The question is at which pressure the mean nearest-neighbour distance of SrCaZr2O6 (Imm2) reaches 2.1247 Å, within 0.0040 Å. We answer it with SevenNet-0+D3(BJ) calculations in SevenNet 0.13.0. Any run has to use one of 0, 5, 10, 15 and 20 GPa. Settings in between are not available.

At 0 GPa the result is 2.1636 Å. The current value is too high, and pressure usually brings the atoms closer together. So the next run uses 5 GPa. The result is 2.1416 Å. Fit a straight line to the last two results and the target lands at roughly 8.8 GPa. At 10 GPa, the nearest setting, we get 2.1226 Å. The result matches 2.1247 Å within the tolerance, which ends the search after three runs.